Pt3Te2Se2S2 (single layer): minimum direct gap against biaxial strain in its plane

The minimum direct gap of Pt3Te2Se2S2 (single layer) should come to 1.90 eV, within 0.01 eV. Runs with PBE0@PBE in GPAW 26.7.0 search for the biaxial strain in its plane that gives it. The structures were relaxed beforehand with r2SCAN, a different method. Runs are possible only at -1, 0, +1 and +2 %.

First run at 0 %: 1.98 eV. The result is too high. To find the direction, a second run is made at −1 %, which gives 1.90 eV. That is close enough to the target of 1.90 eV, and the search stops after two runs.